## Screening crystals of space group P3m1 by band gap

Which of these 12 crystals of space group P3m1 reaches a band gap of 1.618 eV? A miss of up to 0.100 eV is allowed. We compute the band gap of one candidate after another, using mBJ in VASP 6.6.1. Before these calculations, each crystal structure had been relaxed with LDA. The mean atomic mass of each candidate is known in advance. Here it is.

| candidate | mean atomic mass (u) |
|---|---|
| Cd3Te2Se | 112 |
| LuScO3 | 54 |
| Al2InAs3 | 66 |
| MgZn2S3 | 42 |
| MgCdS2 | 50 |
| HfTiMoO6 | 46 |
| ScAlInN3 | 38 |
| Hg3SeS2 | 124 |
| Al5InN6 | 28 |
| ScInO3 | 42 |
| Zn3Te2Se | 88 |
| Mg3Te2Se | 68 |

Earlier results for crystals of space group P3m1 show a pattern. Those with a higher mean atomic mass mostly have a smaller band gap. This guides our choice.

Mg3Te2Se comes first. Its band gap is 3.133 eV.

Too high. The next candidate should have a higher mean atomic mass. We take Cd3Te2Se (112 u), which gives 1.550 eV.

That matches 1.618 eV. The search ends after two runs.